At which share of Hf replaced by Ti does ZrHf3S8 (P2/m) have a volume per atom of 20.79 Å³, within 0.10 Å³? To be answered by PBE+D3(BJ) calculations in VASP. Runs are available only at 0, 33.3, 66.7 and 100 %.

Start at 100 %. Result: 18.92 Å³. Result of the first run is below the target. That run already sat at the limit of the range, so the search can only move one way. 66.7 % gives 19.89 Å³. Estimate by straight line: 36 %. Next run at 33.3 %: 20.74 Å³. That meets the tolerance. No further runs needed.